We want to find the pressure at which TaVO5 (I4mm) has a band gap of 0.292 eV, to within 0.010 eV, using rVV10 calculations in VASP. All structures were first relaxed with PBEsol and then used as they were. Calculations are available only at the following settings: 0, 4, 8 and 16 GPa.

At 0 GPa, the first run gives 0.185 eV. The opening run was placed at the edge of the range of settings. Its result fell short of the target, which leaves only the settings on one side to explore. Moving to 8 GPa gives 0.292 eV. With that, the target is met within the tolerance, and the search ends.